## Mg2Cd2TeSe3 (P3m1): adjusting biaxial strain in the (0001) plane to reach a required density

In this example, runs with PBE in VASP are made at different settings of biaxial strain in the (0001) plane until the density of Mg2Cd2TeSe3 (P3m1) lies within 0.01 g/cm³ of 4.23 g/cm³. Runs can be carried out at 0, +1.2, +2.4 and +3.6 %, and at no other setting.

The search starts at 0 %. The result there is 4.40 g/cm³. Result so far: too high. Physical basis for the next step: stretching a crystal usually lowers its density. Next setting: +2.4 %, giving 4.28 g/cm³.

A straight line through the last two runs reaches the target at about +3.4 %. The nearest available setting is +3.6 %, which gives 4.23 g/cm³. This meets the target of 4.23 g/cm³ within the tolerance. The search is complete.

For reference, the runs described so far are listed below in chronological order.

```
strain (%)  density (g/cm³)
0                      4.40
2.4                    4.28
3.6                    4.23
```